The question was which biaxial strain in the (0001) plane gave ZrMoN2 (P-3m1) a Fermi velocity of 3.358 ×10⁵ m/s, within 0.010 ×10⁵ m/s. It was answered with calculations using PBEsol in the unnamed code. Runs were possible only at the following settings: 0, +0.5, +1 and +1.5 %.

Starting at +1.5 %, the calculated value was 3.285 ×10⁵ m/s. A value that was too low came from the first run, which had used the setting at the end of the range. The search therefore continued with +0.5 % on the only side left, and this run gave 3.421 ×10⁵ m/s. A straight line through the last two runs reached the target at about +0.96 %. The nearest setting available was +1 %, which gave 3.353 ×10⁵ m/s. The tolerance was met at this point, and the search ended.